We look among 11 crystals that contain yttrium for one with a volume per atom of 9.69 Å³, within 0.10 Å³. The volume per atom is calculated with SevenNet-l3i5+D3(BJ) in SevenNet, one candidate after another. The known values of the mean atomic mass for all candidates are collected in the table below.

| candidate | mean atomic mass (u) |
|---|---|
| Y2SiGeO7 (C2/m) | 35.50 |
| Y2HfTiO7 (Imma) | 46.92 |
| SrY2SnO6 (R32) | 48.01 |
| YSc2TiO6 (R32) | 32.27 |
| La3YO6 (Pm) | 60.16 |
| LuY2ScO6 (I-42m) | 49.37 |
| Y2O3 (R-3c) | 45.16 |
| Y3AlGaIn3N8 (C222) | 51.25 |
| Y3AlGa2N6 (Cm) | 43.10 |
| YAl3O6 (R3) | 26.58 |
| YSc2In3N6 (C2/m) | 50.61 |

We know from earlier results that, within crystals that contain yttrium, a higher mean atomic mass usually comes with a larger volume per atom, and we let this guide the choice.

1. Our first calculation is for Y2SiGeO7, and the result is 13.74 Å³.
2. We are above the target, so a crystal with a lower mean atomic mass comes next. For YAl3O6, with 26.58 u, the value is 9.69 Å³.

Since the result falls within the tolerance, the search ends with this crystal.